The question here is at which share of In replaced by Ga the volume per atom of InP (zinc blende) reaches 21.02 Å³, within 0.20 Å³, and calculations with LDA in GPAW are used to answer it. The calculations, however, can be carried out only at the settings 0, 25, 50, 75 and 100 %, and the answer must therefore be sought among these values.

Starting at 50 %, one obtains 22.24 Å³. Being too high, this calls for a change of setting, but its direction cannot be told from one run. A second run at 0 % gives 24.58 Å³. A linear estimate from the last two results places the target at about 76 %, so the next run is made at 75 %, the closest setting available, and gives 21.14 Å³. This meets the target 21.02 Å³ within the tolerance, which concludes the search after three runs.